For YMnSi (P4/nmm), we look for the thickness of a film with (100) faces that brings the work function to 3.31 eV, within 0.01 eV. Each setting is calculated with PBEsol, using VASP 6.6.1. Only the following settings can be run: 3.9, 5.8, 7.7 and 9.7 Å.

The first run, at 9.7 Å, gives 3.56 eV. First run: extreme setting, value too high. Only the settings on one side remain, so 5.8 Å comes next. Result: 3.37 eV.

The value came closer but is still short of the target, so we continue to 3.9 Å and get 3.31 eV. This is within the tolerance, so the search stops here.